Selecting from crystals that contain oxygen by maximum zone-centre phonon frequency without LO shift

The question is which of 15 crystals that contain oxygen has a maximum zone-centre phonon frequency without LO shift of 808 cm⁻¹, within 20 cm⁻¹. The maximum zone-centre phonon frequency without LO shift is calculated for one candidate at a time with rigid-ion Morse in LAMMPS. The following table gives, for each candidate, the mean nearest-neighbour distance taken from earlier calculations.

| candidate | structure | mean nearest-neighbour distance (Å) |
|---|---|---|
| Sr2Li2Mg2O5 | P-3m1 | 2.21 |
| ZrZnO3 | R3c | 2.02 |
| MgSiO3 | R32 | 1.86 |
| Ba2SrSn3O9 | P4/mmm | 2.22 |
| Sr4GeSnO8 | C2/m | 2.11 |
| NiO | zinc blende | 1.98 |
| Gd2O3 | P-3m1 | 2.31 |
| Mg2TiSnO6 | R3 | 1.98 |
| BaTiFe2O6 | R3 | 1.99 |
| Ca2Ge3O8 | C2/m | 1.92 |
| ZrGeO4 | P-42_1m | 1.94 |
| Sc2ZrSiO7 | Cmc2_1 | 1.90 |
| CaZnFe4O8 | R3m | 1.96 |
| TiSiO4 | C222_1 | 1.66 |
| ScFeO3 | R32 | 2.01 |

The choice of the next candidate is guided by earlier results for crystals that contain oxygen, in which a larger mean nearest-neighbour distance is mostly accompanied by a lower maximum zone-centre phonon frequency without LO shift.

The first crystal taken up is BaTiFe2O6, and its maximum zone-centre phonon frequency without LO shift is found to be 830 cm⁻¹. This is above the target, so a crystal with a larger mean nearest-neighbour distance is taken next. The choice is ScFeO3, whose mean nearest-neighbour distance is 2.01 Å, and it gives 815 cm⁻¹. This lies within the tolerance, and the crystal is accordingly the one being looked for.